The task is to find the biaxial strain in the (10-10) plane at which AlGa5N6 (P3m1) has a band gap of 2.108 eV, to within 0.010 eV. The answer is sought through PBEsol calculations in SIESTA. Structural relaxation had been carried out earlier with PBE. Only the settings -3.6, -2.4, -1.2 and 0 % may be used for the runs.

The first calculation, at 0 %, yields 2.016 eV. The search began at the end of the range. That first value was too low. So the remaining settings all lie on one side. Next comes -2.4 %, which gives 2.170 eV. The straight line through the two most recent results meets the target at about -1.4 %. The nearest possible setting is -1.2 %, and it gives 2.102 eV. That result lies within the tolerance, and the search is complete.